Target: a volume per atom of 17.48 Å³ (tolerance 0.02 Å³) for Ga2Pt (antifluorite), adjusted through the biaxial strain in the (110) plane. Method: PBEsol, GPAW 26.7.0. The computed settings are restricted to -2, -1, 0, +1 and +2 %.

At 0 %, the first calculation yields 17.39 Å³.

The value obtained so far is too low, and stretching a crystal usually gives it more volume. The search therefore moved to +2 %, where the result is 17.53 Å³.

A straight line through the last two runs reaches the target at about +1.3 %. The nearest available setting is +1 %, which gives 17.47 Å³.

With this result inside the tolerance, the search is complete. It required three runs.